Using PBEsol in FLEUR, the maximum atomic spin moment was calculated for one candidate at a time, to find which of 10 films with (111) faces that contain iron reaches 2.663 μB, within 0.030 μB. For reference, here is the density of states near the Fermi level of every candidate, taken from previous calculations.

| candidate | crystal structure | film | DOS within 0.2 eV of the Fermi level (states/eV per atom) |
|---|---|---|---|
| Fe2Au(111) | – | 7 Å, Fe at the surface | 1.5 |
| Fe(111) | – | 12 Å, Fe at the surface | 1.2 |
| Fe6AuPt(111) | – | 8 Å, Au at the surface | 1.1 |
| Fe3Pt(111) | Cu3Au type | 4.2 Å | 1.3 |
| FeCu(111) | – | 8 Å, Fe at the surface | 1.0 |
| GaFe3(111) | Cu3Au type | 8.3 Å | 1.0 |
| Fe2Co3Pt15(111) | – | 11 Å, Fe at the surface | 1.4 |
| FeNi3(111) | Cu3Au type | 6.0 Å | 0.9 |
| Fe3Ge(111) | Cu3Au type | 4.1 Å | 1.1 |
| Fe13Mo2(111) | – | 12 Å, Mo at the surface | 0.8 |

Earlier data on films with (111) faces that contain iron point the way here. Those with a higher density of states near the Fermi level mostly show a larger maximum atomic spin moment.

First in line is Fe3Ge(111). Its maximum atomic spin moment is 2.314 μB. The result lies below the target. We therefore moved to a higher density of states near the Fermi level and tried Fe2Co3Pt15(111) (1.4 states/eV per atom), which gives 3.239 μB. A straight-line estimate through the last two results lands at a density of states near the Fermi level of about 1.2 states/eV per atom. Since Fe(111), at 1.2 states/eV per atom, is closest among the rest, it was run next and gave 2.670 μB. This crystal is the one we were looking for, so the search stops here.